For Si3Ge (R3m), where does the mean nearest-neighbour distance hit 2.382 Å, to within 0.002 Å, as we vary the biaxial strain in the (0001) plane? We find out with r2SCAN in the unnamed plane-wave code. Keep in mind, though, that runs are possible at -2, -1, 0, +1 and +2 % and nowhere in between.

First we try 0 %. That gives 2.366 Å. What we have so far is too low. Physics helps here: stretching a crystal usually moves its atoms apart. Following that, the next setting is +1 %, and it gives 2.375 Å. A straight line through the last two runs reaches the target at about +1.8 %. The nearest setting we can use is +2 %, and it gives 2.381 Å. So we have hit the target of 2.382 Å within the tolerance, and it took three runs in total.